Which of 13 crystals that contain gallium has a minimum direct gap of 2.296 eV, to within 0.080 eV? I answer it with LDA in FLEUR, one candidate after another. Before these calculations, r2SCAN serves to relax the crystal structures.

For each candidate, the mean atomic mass is already known. The table gives it.

<table>
<tr><th>candidate</th><th>structure</th><th>mean atomic mass (u)</th></tr>
<tr><td>GaAlSb2</td><td>P-4m2</td><td>85.06</td></tr>
<tr><td>GaP</td><td>P4_2/mnm</td><td>50.35</td></tr>
<tr><td>AlGa5N6</td><td>R3</td><td>38.30</td></tr>
<tr><td>Al3GaSb4</td><td>P-43m</td><td>79.71</td></tr>
<tr><td>ScGaIn2N4</td><td>C2/m</td><td>50.04</td></tr>
<tr><td>GaP</td><td>wurtzite</td><td>50.35</td></tr>
<tr><td>GaCuO2</td><td>R-3m</td><td>41.32</td></tr>
<tr><td>Al2GaN3</td><td>P4/nmm</td><td>27.62</td></tr>
<tr><td>Ga3As2P</td><td>I-4m2</td><td>65.00</td></tr>
<tr><td>Ga3BP2N2</td><td>P-4m2</td><td>38.74</td></tr>
<tr><td>AlGaSe5</td><td>I-4</td><td>70.22</td></tr>
<tr><td>ScGa2InN4</td><td>P4mm</td><td>44.41</td></tr>
<tr><td>AlGaBN3</td><td>P3m1</td><td>24.92</td></tr>
</table>

I let earlier results for crystals that contain gallium guide the choice. In those, the minimum direct gap is mostly smaller where the mean atomic mass is higher.

1. I start with AlGaBN3, which gives 3.416 eV.
2. Too high, so I move to a higher mean atomic mass. ScGaIn2N4 has 50.04 u and comes out at 1.220 eV.
3. From the last two results, a straight line gives about 37.73 u for the mean atomic mass. I take AlGa5N6 (38.30 u), the nearest candidate left, and get 2.280 eV.

It falls within the tolerance, so this crystal is the one, found after three runs.